### Matching a target effective hole mass within a set of crystals that contain yttrium

We want to find which of 9 crystals that contain yttrium has an effective hole mass of 1.7 mₑ, within 0.1 mₑ. We calculate the effective hole mass for one candidate at a time with revPBE in SIESTA. We first relax all structures with PBE and then carry out the calculations on them. From earlier calculations, I already know the band gap of every candidate:

| candidate | structure | band gap (eV) |
|---|---|---|
| LuYTa2O8 | C2 | 4.11 |
| LaYAl2O6 | P-3m1 | 3.46 |
| YSc2In2N5 | R3m | 1.28 |
| Y2ScBN4 | Cm | 1.73 |
| YSc4InN6 | C2 | 0.76 |
| YSc4GaN6 | C2 | 0.54 |
| YCrO3 | R3c | 1.66 |
| YSc4AlInN7 | Imm2 | 0.69 |
| YScTa2O8 | C2 | 3.81 |

For crystals that contain yttrium, earlier results link a larger band gap to a larger effective hole mass in most cases, and this guides the choice. We start with YSc4InN6, whose effective hole mass comes out at 0.5 mₑ. This is below the target, so we pick a crystal with a larger band gap next: Y2ScBN4, with a band gap of 1.73 eV. It gives 1.8 mₑ. This matches 1.7 mₑ within the tolerance, so the search ends here after two runs.